## Tuning the minimum direct gap of In2Cd3GeO8 (Cm): a search over strain along [100] under uniaxial stress

The aim is to find the strain along [100] under uniaxial stress at which the minimum direct gap of In2Cd3GeO8 (Cm) reaches 1.158 eV, to within 0.004 eV. This is determined from calculations with r2SCAN in VASP. Structural relaxation was carried out separately, with LDA, before these values were calculated. Results can only be obtained for -3, -2, -1 and 0 %.

A first run at 0 % yields 1.077 eV.

A value below the target from the first run, taken at an end of the range, leaves only one direction open. Next in that direction is −2 %, with a result of 1.134 eV.

On a linear estimate from the two latest runs, the target lies near −2.8 %. The nearest setting is −3 %, giving 1.157 eV.

That is close enough to the target of 1.158 eV, and the search stops after three runs.